Finding the pressure that gives Fe2SiSn (P-6m2) a target maximum atomic spin moment

The target here is a maximum atomic spin moment of 1.15 μB for Fe2SiSn (P-6m2), accepted within 0.01 μB. Runs at different values of the pressure are calculated with PBEsol in GPAW until one meets it. Only the settings 0, 3, 6 and 9 GPa can be computed.

The starting point is 0 GPa, and the result there is 1.19 μB. The first run used the setting at one end of the available range, and its result was too high. Only settings on one side of it remain, so the next run uses 3 GPa, which gives 1.15 μB. This result is within the tolerance, so the search ends here.